Calculations with HSE06 in the unnamed code, performed for one candidate at a time, were used to find which of 9 crystals that contain platinum has a density of 10.6 g/cm³, within 0.3 g/cm³.

Already known for all candidates, the mean atomic mass is shown below.

| candidate | structure | mean atomic mass (u) |
|---|---|---|
| AgPt | P4/nmm | 151.48 |
| GaFe2Pt | F-43m | 94.12 |
| NiPtSi2 | Pmn2_1 | 77.49 |
| Al2NiPt | Heusler | 76.93 |
| PtGe2 | Pnnm | 113.45 |
| AlPt3 | Cu3Au type | 153.06 |
| PtRu | P4/nmm | 148.07 |
| Nb2PtSi2 | Immm | 87.41 |
| AuPt3 | I4/mmm | 195.55 |

Earlier results for crystals that contain platinum show that those with a higher mean atomic mass mostly have a higher density, and this trend guided the choice of candidates. Starting with AgPt, we obtain a density of 15.5 g/cm³. Being too high, the value calls for a lower mean atomic mass. For PtGe2, with 113.45 u, the result is 10.8 g/cm³. This crystal is therefore the one sought, and the search ended after two runs.